# Tuning the effective hole mass of LaY3O6 (R3) by biaxial strain in the (0001) plane

Calculations with PBE, carried out in CP2K, are used to find the biaxial strain in the (0001) plane at which LaY3O6 (R3) has an effective hole mass of 1.72 mₑ, to within 0.02 mₑ. The crystal structures had previously been relaxed with PBEsol. At settings other than -1.2, 0, +1.2 and +2.4 %, no runs could be done.

A first run is made at 0 %. It gives 1.77 mₑ. Being too high, the result calls for a change of setting whose direction is not yet known. The run at -1.2 % gives 1.73 mₑ. At -1.2 % the value is 1.73 mₑ, which satisfies the target. In all, two runs were required.